# Screening crystals of space group R-3m for a target band gap

Which of 8 crystals of space group R-3m has a band gap of 3.348 eV, within 0.100 eV, is determined by calculating the band gap of one candidate at a time with r2SCAN+D4 in VASP 6.6.1. Structural relaxation preceded the calculations and was carried out with PBE+D3(BJ).

For each candidate, the mean atomic mass is known in advance. The values are as follows.

```
candidate  mean atomic mass (u)
CdBr2                     90.74
CdCl2                     61.10
Sb2Se3                    96.09
Bi2SO2                    96.40
Sb2TeSe2                 105.81
Bi2Se3                   130.97
Bi2SeO2                  105.79
Bi2TeO2                  115.51
```

Earlier results for crystals of space group R-3m show that those with a higher mean atomic mass mostly have a smaller band gap. This guides the choice of candidates.

For the first candidate, Bi2SeO2, the band gap comes out as 1.355 eV.

Since the value falls short of the target, the search moves to a lower mean atomic mass and takes Sb2Se3 (96.09 u). Its result is 0.000 eV.

Against the rule of thumb, Sb2Se3 lies further from the target than the previous candidate. The mean atomic mass is therefore not the only factor, and the search goes on. As the result lies below the target, CdCl2 is chosen next for its lower mean atomic mass of 61.10 u. It yields 4.053 eV.

With the value too high, the next choice is CdBr2, whose mean atomic mass of 90.74 u is higher. The calculation gives 3.372 eV.

The result agrees with the target of 3.348 eV within the tolerance, and this crystal is therefore the one that was sought.